Among 11 crystals of three elements, a crystal with a bulk modulus of 108 GPa ± 6 GPa is sought. Candidates are calculated one after another using CP2K at the PBE level.

The table below lists the mean nearest-neighbour distance of the candidates, as determined in earlier calculations.

\begin{tabular}{lrr}
\hline
candidate & structure & mean nearest-neighbour distance (Å) \\
\hline
Ga2InSb3 & I-4m2 & 2.742 \\
CoPtSi & half-Heusler & 2.428 \\
HfGeN2 & P4/mmm & 2.277 \\
HfNiGe2 & Pmc2\_1 & 2.518 \\
CaAs2O6 & P-31m & 1.940 \\
CdHg2Se3 & P3m1 & 2.708 \\
KLuS2 & R-3m & 2.834 \\
ZrHfO4 & P-4m2 & 2.070 \\
Ga2InN3 & I-4m2 & 2.023 \\
LiSbS2 & P-3m1 & 2.755 \\
CoIrSi2 & P4/mmm & 2.460 \\
\hline
\end{tabular}

In earlier results for crystals of three elements, the mean nearest-neighbour distance and the bulk modulus mostly move in opposite directions: a larger mean nearest-neighbour distance goes with a lower bulk modulus. This trend is used in selecting the next candidate.

1. LiSbS2 was calculated first and yielded 42 GPa.
2. Being below the target, the result points to a smaller mean nearest-neighbour distance. For CoPtSi (mean nearest-neighbour distance 2.428 Å), the calculation gave 200 GPa.
3. Joining the last two results by a straight line, the target corresponds to a mean nearest-neighbour distance of approximately 2.618 Å. The calculation for CdHg2Se3, the nearest remaining candidate at 2.708 Å, gave 43 GPa.
4. A linear estimate from the last two points places the target near a mean nearest-neighbour distance of 2.592 Å. The closest remaining candidate is HfNiGe2, at 2.518 Å, which yielded 109 GPa.

The value falls within the tolerance, so the search was stopped at this crystal.